Calculations with PBE in the unnamed code are used to answer one question: at which shear strain ε_xz does Zr (hcp) reach a shortest interatomic distance of 3.183 Å, within 0.002 Å? The available settings are limited to 0, +0.29, +0.57, +0.86, +1.14, +1.43, +1.71 and +2 %. Other settings cannot be computed.

At 0 %, the starting point, the value comes out as 3.191 Å. The first setting tried was the outermost one available. The value it produced was too high. Only one direction is left open. The next run uses +0.86 % and returns 3.169 Å. A linear estimate from the last two runs puts the target at about +0.31 %. The closest setting we can use is +0.29 %, and it gives 3.184 Å. That value is near enough to the target, so we stop after three runs.